Using SevenNet-l3i5 in SevenNet, we calculate the maximum zone-centre phonon frequency without LO shift of 10 crystals that contain tantalum one by one until a value of 609.3 cm⁻¹, within 20.0 cm⁻¹, is found. The mean atomic mass, known beforehand for all candidates, is given in the table below.

| candidate | mean atomic mass (u) |
|---|---|
| Zr2Ta3NbN6 (P-6m2) | 75.19 |
| TaW6 (Fmmm) | 183.43 |
| SrTaNO2 (P4mm) | 62.91 |
| TaVSi4 (Amm2) | 57.37 |
| YTaSi2O8 (I-4m2) | 37.83 |
| LaTaTe2O2 (R-3m) | 101.18 |
| CsLiTa2O6 (P4/mmm) | 59.77 |
| Ta2NbTl3B2O12 (Amm2) | 64.08 |
| TaSi2C3 (P3m1) | 45.53 |
| YTaO4 (P4/nbm) | 55.64 |

The choice of candidates follows a trend from earlier results for crystals that contain tantalum: a higher mean atomic mass mostly comes with a lower maximum zone-centre phonon frequency without LO shift.

1. Ta2NbTl3B2O12 is calculated first and gives a maximum zone-centre phonon frequency without LO shift of 1216.8 cm⁻¹.
2. Since the result exceeds the target, the next candidate has a higher mean atomic mass. This is TaW6 (183.43 u), which gives 191.1 cm⁻¹.
3. To raise the result, we select LaTaTe2O2, with a lower mean atomic mass of 101.18 u. Its value is 634.1 cm⁻¹.

The search ended without a match. The results so far and the rule that guided the search place the wanted crystal at a mean atomic mass between 101.18 u and 183.43 u, but none of the untried candidates falls in that range. The closest value came from LaTaTe2O2, at 634.1 cm⁻¹.